For Cr2CdS4 (spinel), we search for the share of Cr replaced by Al that gives a Poisson's ratio of 0.3271 within 0.0005. The calculations use r2SCAN+rVV10 in the unnamed plane-wave code. Only the settings 0, 25, 50, 75 and 100 % are open to calculation.

The search begins at 25 %, where the result is 0.3321. To find the direction from a value that is too high, we add a run at 50 %, which yields 0.3280.

The last step goes the right way but not far enough, so we continue to 100 % and obtain 0.3256. The last two runs, joined by a straight line, point to about 69 %. At 75 %, the nearest available setting, the result is 0.3257. The target of 0.3271 lies between the results for 50 % and 75 %, two neighbouring settings, but neither result falls within the tolerance. The closer of the two is 50 %, with 0.3280. A straight line between both results reaches the target at about 60 %.